**Tuning the lattice parameter a of BaTe (rock salt) by share of Ba replaced by Sr**

The aim is to find the share of Ba replaced by Sr at which the lattice parameter a of BaTe (rock salt) reaches 6.87 Å, within 0.02 Å. This is determined with LDA calculations in GPAW. Runs are available at 0, 25, 50, 75 and 100 % and at no intermediate or further settings.

The first run, at 25 %, gives 6.80 Å.

This is too low. Since one run does not show which direction to go, a second run is made at 50 %. It gives 6.72 Å.

Drawing a straight line through the last two points puts the target near 3 %. The run at 0 %, the nearest available setting, gives 6.88 Å.

This is within the tolerance, so the search ends after three runs.